### The band gap of crystals that contain indium and the selection of a candidate

Which of 12 crystals that contain indium has a band gap of 0.73 eV, within 0.08 eV, is settled here by calculating the candidates one after another with r2SCAN+rVV10 in VASP 6.6.1. Before these calculations, all structures were relaxed with PBE. The mean atomic mass is already known for every candidate and is listed below.

```
candidate,structure,mean atomic mass (u)
Al8GaInAs10,Cm,57
AlGa2InAs2N2,P3m1,57
Sc3AlInN5,Imm2,35
CeIn2PbO6,R32,67
Al5InP6,Cm,36
AlIn3O6,R3,47
ScInS3,Cm,51
InCuO2,P4mm,53
Li2DyIn,Heusler,73
AlIn3Sb2As2,R3m,96
InNi2Sb,Pmma,88
Ga3InAs4,P-43m,78
```

The choice of the next candidate draws on earlier results for crystals that contain indium: there, a higher mean atomic mass mostly accompanies a smaller band gap.

The first candidate is InNi2Sb, with a band gap of 0.00 eV.

Since the value is too low, a crystal with a lower mean atomic mass is chosen next. This is CeIn2PbO6, with 67 u, and it gives 0.74 eV.

Since the result is close enough to the target of 0.73 eV, this is the crystal sought, found after two runs.